We look for the biaxial strain in the (0001) plane at which the strain normal to the plane of Si5GeSnC5 (P3m1) reaches −0.513 %, within 0.040 %, using PBE in VASP. We can run at -1, -0.5, +0.5 and +1 % only.

The first run, at −1 %, gives 0.357 %. The value so far is too high. Since a crystal that is stretched in a plane usually gets thinner across it, the next run uses +0.5 %, which gives −0.290 %. The linear estimate from the last two runs is about +1.02 %. At +1 %, the nearest setting available, the result is −0.525 %. Since this falls within the tolerance, no further run is needed.